A search of crystals of space group P-4m2 that contain sulfur by maximum zone-centre phonon frequency without LO shift

Among 8 crystals of space group P-4m2 that contain sulfur, one with a maximum zone-centre phonon frequency without LO shift of 249.20 cm⁻¹ is wanted. Results within 4.00 cm⁻¹ count as a match. The maximum zone-centre phonon frequency without LO shift comes from r2SCAN calculations in VASP 6.6.1, done for one candidate after another. The following table gives the mean atomic mass of each candidate, which is already known.

| candidate | mean atomic mass (u) |
|---|---|
| Cd2TeS | 96.12 |
| Cd4TeS3 | 84.18 |
| Hg4TeS3 | 128.27 |
| Cd2SeS | 83.96 |
| MgHgS2 | 72.25 |
| Mg2SeS | 39.91 |
| CdHgS2 | 94.28 |
| Hg2SeS | 128.05 |

The choice of candidate follows earlier results. For crystals of space group P-4m2 that contain sulfur, the maximum zone-centre phonon frequency without LO shift mostly falls as the mean atomic mass rises.

The first crystal to be calculated is Cd2TeS. It gives 231.10 cm⁻¹. This is too low. The next choice is Cd2SeS, which has a lower mean atomic mass of 83.96 u. Its result is 249.80 cm⁻¹. This crystal meets the target. No further candidates need to be checked.